Let us ask at what share of V replaced by Nb the lattice parameter a of VMoS4 (single layer) equals 3.22 Å, allowing a tolerance of 0.01 Å. The answer comes from calculations with r2SCAN, made in the unnamed plane-wave code. For this question the available settings are 0, 33.3, 66.7 and 100 %, and the answer must be drawn from among them.

The search starts at 100 %, where the calculation gives 3.28 Å. A value that is too high at the very edge of the range leaves only one side to search. Of the settings on that side, 33.3 % comes next. It gives 3.22 Å. The target of 3.22 Å is thus met within the tolerance, and the search ends.